The in-plane stress of InBN2 (P-4m2) depends on the biaxial strain in the (001) plane. Target: 3.4 GPa, tolerance 0.4 GPa. Each run is a PBEsol calculation in VASP. We can run at -1, -0.5, +0.5 and +1 % and at no other setting.

At +0.5 %, the first calculation gives 1.8 GPa.

It is known that more stretching needs more tensile stress. The value is too low, so +1 % is the next setting. It gives 3.4 GPa.

This is within the tolerance. The search ends after two runs.